**Search of crystals of space group R3 that contain oxygen for a wanted longitudinal speed of sound**

To find a crystal among 8 crystals of space group R3 that contain oxygen with a longitudinal speed of sound of 5.03 km/s (within 0.07 km/s), I calculated candidates one at a time using MACE-MPA-0 in MACE.

Already known for every crystal is the mean atomic mass, given in the table below.

| candidate | mean atomic mass (u) |
|---|---|
| K2BiSbO6 | 50.5 |
| ZnSnBi2O6 | 69.8 |
| NaLiZrMoO6 | 31.3 |
| NiSnBi2O6 | 69.1 |
| YScBi2O6 | 64.8 |
| CoNi2TeO6 | 40.0 |
| LiTa2AgO6 | 57.3 |
| MgSn2PbO6 | 56.5 |

For crystals of space group R3 that contain oxygen, earlier results suggest that a higher mean atomic mass usually comes with a lower longitudinal speed of sound, so the choice follows that trend.

A first run on NiSnBi2O6 yields 4.44 km/s.

To bring the value up, LiTa2AgO6 is next, as its mean atomic mass is lower (57.3 u). The result is 4.99 km/s.

Close enough: this is the crystal that was wanted.